Runs with PBE in the unnamed code determine at which pressure the density of Zr2Ge2TeO (P4mm) equals 7.48 g/cm³, within 0.03 g/cm³. Only the settings 0, 2.5, 5, 7.5 and 10 GPa are available for runs.

Starting at 5 GPa, the calculation gives 7.21 g/cm³. The value so far is too low. Since pressure raises the density, the search moves to 7.5 GPa, which gives 7.35 g/cm³. From a linear estimate on the last two points, the target lies at about 9.8 GPa. The run at the nearest setting, 10 GPa, gives 7.49 g/cm³. With the result inside the tolerance around the target of 7.48 g/cm³, the search finishes after three runs.